My goal was to find, among 9 sulfur vacancies, one whose defect formation energy comes to 1.7 eV within 0.1 eV. I ran rev-vdW-DF2 calculations in VASP 6.6.1 for one candidate at a time. Earlier calculations give the maximum shift of a host atom for each candidate, as follows:

```
candidate    crystal structure                                     defect  max. shift of a host atom (Å)
Mo4Se5S3                  P3m1  S vacancy (site 1 of 3), cell of 35 atoms                           0.10
Hf3TiS8                   P2/m  S vacancy (site 2 of 3), cell of 23 atoms                           0.37
W3MoSe5S3                 P3m1  S vacancy (site 2 of 3), cell of 35 atoms                           0.05
Zr2HfSe3S3                P3m1  S vacancy (site 1 of 3), cell of 35 atoms                           0.08
Pt3Se4S2                  P3m1  S vacancy (site 1 of 2), cell of 35 atoms                           0.21
CdPbSeS                    R3m                S vacancy, cell of 27 atoms                           0.19
Mo4Se3S5                  P3m1  S vacancy (site 1 of 5), cell of 35 atoms                           0.09
GeSb2S4                    R3m  S vacancy (site 3 of 4), cell of 27 atoms                           0.35
Bi2Sb2Te3S3                R3m  S vacancy (site 1 of 3), cell of 29 atoms                           0.16
```

The choice was guided by earlier results on sulfur vacancies: those with a larger maximum shift of a host atom mostly have a lower defect formation energy.

The first crystal I calculated was the S vacancy in CdPbSeS, which gave 2.6 eV. Too high. Next I took the S vacancy in GeSb2S4, whose maximum shift of a host atom is larger (0.35 Å), and got 1.7 eV. So this is the crystal I was looking for, and I stopped after two runs.